The task is to find which of 17 crystals that contain sodium has an elastic constant C12 of 82 GPa, within 3 GPa. We shall calculate the elastic constant C12 with PET-MAD-S 1.6 in UPET 0.3.1, taking one candidate after another.

The table below lists the mean nearest-neighbour distance of each candidate, taken from earlier calculations.

| candidate | structure | mean nearest-neighbour distance (Å) |
|---|---|---|
| Na4PI2N | P3m1 | 2.6494 |
| Na6BiAs | P-6m2 | 3.0069 |
| RbNaF2 | P4/mmm | 2.6486 |
| K2Na2PBr | P4mm | 2.9918 |
| Na3Li3As2 | P3m1 | 2.7423 |
| NaLiTaVO6 | R3 | 1.8752 |
| Cs2NaYCl6 | Fm-3m | 2.8759 |
| NaAsNF | R3m | 2.0861 |
| NaLiBrCl | R3m | 2.7102 |
| Cs2NaBr3 | P-3m1 | 3.3487 |
| NaSr2CBr | P4mm | 2.7312 |
| Na3LiI4 | R-3m | 3.1393 |
| NaSbTeSe | R3m | 2.9878 |
| Na3ICl2 | P-3m1 | 2.9002 |
| NaTlF4 | R-3m | 2.2261 |
| NaAlTe2 | I-42d | 2.7453 |
| Na2InBr2Cl | P3m1 | 2.9710 |

We can use earlier results for crystals that contain sodium here: those with a larger mean nearest-neighbour distance mostly have a lower elastic constant C12, so this guides the choice.

The search starts with Na3LiI4, for which we obtain 12 GPa. The result is below the target, so the next candidate should have a smaller mean nearest-neighbour distance. We choose NaAsNF, with 2.0861 Å, and get 81 GPa. This lies within the tolerance, so we have found our crystal after two runs.